Target: a substitution energy of 3.5 eV, within 0.1 eV, among 10 silver-doped crystals. Candidates are run one by one with PBE in VASP 6.6.1. Earlier calculations give the following distance to the site's neighbours for the candidates.

| candidate | crystal structure | defect | mean distance to neighbours (Å) |
|---|---|---|---|
| CdZnS2 | P-4m2 | Ag-doped, cell of 32 atoms | 2.52 |
| IrRu | R-3m | Ag-doped, cell of 32 atoms | 2.76 |
| ZnGeO3 | R-3 | Ag-doped, cell of 40 atoms | 2.18 |
| MgZn3Cd2O6 | P3m1 | Ag-doped, cell of 36 atoms | 2.23 |
| SrTi2PbO6 | I4mm | Ag-doped, cell of 40 atoms | 2.65 |
| SnSe | rock salt | Ag-doped, cell of 32 atoms | 2.96 |
| ZnCdTe2 | R3m | Ag-doped, cell of 28 atoms | 2.80 |
| PtIr3 | Cmmm | Ag-doped, cell of 32 atoms | 2.78 |
| AlRu | CsCl type | Ag-doped, cell of 32 atoms | 2.70 |
| AlMo3 | Pm-3n | Ag-doped, cell of 32 atoms | 2.81 |

Earlier results show a pattern for silver-doped crystals. Those with a larger distance to the site's neighbours mostly have a lower substitution energy, which guides the next pick.

First: Ag-doped SrTi2PbO6, with a substitution energy of 3.3 eV.

To bring the value up, Ag-doped CdZnS2 follows, whose distance to the site's neighbours of 2.52 Å is smaller. Result: 1.9 eV.

The result for Ag-doped CdZnS2 moved away from the target, against the rule of thumb. Distance to the site's neighbours is not all that counts. The search goes on. To bring the value up, Ag-doped ZnGeO3 follows, whose distance to the site's neighbours of 2.18 Å is smaller. Result: 3.7 eV.

The last two results, on a straight line, call for a distance to the site's neighbours near 2.22 Å. Ag-doped MgZn3Cd2O6 comes closest with 2.23 Å and gives 3.5 eV.

Ag-doped MgZn3Cd2O6 meets the target with 3.5 eV, after four runs.